This section searches for the biaxial strain in the (10-10) plane that brings the in-plane stress of CoCu (WC type) to 4.281 GPa, to within 0.500 GPa, using MEAM calculations in LAMMPS. The choice is limited to -1.6, -0.8, +0.8 and +1.6 %, since these are the only settings at which runs can be made.

Starting at -1.6 %, the calculation gives -4.936 GPa. Here the value is too low, and more stretching needs more tensile stress. This points to +0.8 % as the next setting, which yields 2.215 GPa. Drawing a straight line through the two latest points puts the target at roughly +1.49 %. At +1.6 %, the nearest available setting, the result is 4.259 GPa. The result lies within the tolerance, and the search stops here.